Target: net spin moment per atom of KMnP (P4/nmm) at 0.423 μB ± 0.007 μB. Variable: pressure. Method PBE, program GPAW 26.7.0. Runs are available only at 0, 2, 4 and 8 GPa.

Start at 2 GPa. Result: 0.526 μB.

Too high. One run does not show the direction, so a second run at 4 GPa: 0.423 μB.

This is within the tolerance around the target of 0.423 μB, so the search ends here after two runs.